**Search over biaxial strain in the (010) plane for a chosen strain normal to the plane of LaSc3O6 (Imm2)**

This search looks for the biaxial strain in the (010) plane that brings the strain normal to the plane of LaSc3O6 (Imm2) to 0.95 %, to within 0.09 %, using SevenNet-0+D3(BJ) calculations in SevenNet 0.13.0. Runs are available only at the following settings: -1, -0.5, +0.5 and +1 %.

The first run, at +1 %, gives -0.90 %. The current value is too low. Since a crystal that is stretched in a plane usually gets thinner across it, the next run uses +0.5 %, which gives -0.46 %. A straight line through the last two runs reaches the target at about -1.10 %. The nearest available setting is -1 %, which gives 0.97 %. That lies within the tolerance, which ends the search.